**AlRu (CsCl type): biaxial strain in the (001) plane required for a specified mean nearest-neighbour distance**

This search looks for the biaxial strain in the (001) plane that brings the mean nearest-neighbour distance of AlRu (CsCl type) to 2.553 Å, to within 0.001 Å, using PBEsol calculations in the unnamed plane-wave code. The set of permitted settings is limited to -3, -2, -1 and 0 %.

The search starts at 0 %, where the result is 2.577 Å. −2 % is chosen next because the value is too high and stretching a crystal usually moves its atoms apart. The calculation returns 2.560 Å. A straight line through the last two runs reaches the target at about −2.8 %. The nearest available setting is −3 %, which gives 2.553 Å. The target of 2.553 Å is met within the tolerance after three runs.